**Target density in crystals that contain titanium**

Candidates: 10 crystals that contain titanium. Target density 12.35 g/cm³ ± 0.20 g/cm³. One calculation per candidate, PBEsol, VASP.

Table of candidates with mean atomic mass, known in advance:

| candidate | structure | mean atomic mass (u) |
|---|---|---|
| ZrHf2TiN4 | C2/m | 69.01 |
| Ti3CrN4 | P-6m2 | 31.45 |
| TiCo8Mo3 | P-4m2 | 67.27 |
| TiSi2 | Fddd | 34.68 |
| HfTiN2O | I4mm | 54.07 |
| TiNiPt | Imm2 | 100.55 |
| Ti3Nb3Ga2 | Pmm2 | 70.22 |
| Ti3SnO8 | P-4 | 32.53 |
| Ti2Zn5Rh | I4/mmm | 65.69 |
| Zr2Ti2CuAg | P4mm | 74.93 |

Previous results for crystals that contain titanium: higher mean atomic mass, mostly higher density. Used to order the candidates.

Run 1, Ti3CrN4: density 5.73 g/cm³.

To bring the result up, Zr2Ti2CuAg is calculated next, with a higher mean atomic mass of 74.93 u. It gives 7.05 g/cm³.

This is too low, so the next candidate has a higher mean atomic mass: TiNiPt, with 100.55 u. It gives 12.39 g/cm³.

Accepted as the crystal looked for. Total: three runs.